The question addressed here is at which pressure the volume per atom of Ni3PtGe4 (P4/mmm) equals 12.7 Å³ to within 0.1 Å³. Calculations with PET-OMat-S in UPET are used to answer it. The available runs are restricted to the settings 0, 5, 10 and 15 GPa.

The initial run is made at 0 GPa and gives 14.0 Å³. As the current value is too high and pressure lowers the volume per atom, the search moves to 10 GPa. The result there is 13.0 Å³. From the last two runs, a linear estimate puts the target at approximately 13.0 GPa. The next run is therefore at 15 GPa, the nearest setting available, and gives 12.7 Å³. The value is within the tolerance of the target, so the search stops here, after three runs in total.

All calculations are collected in the following table, in order of execution.

\begin{tabular}{lr}
\hline
pressure (GPa) & volume per atom (Å³) \\
\hline
0 & 14.0 \\
10 & 13.0 \\
15 & 12.7 \\
\hline
\end{tabular}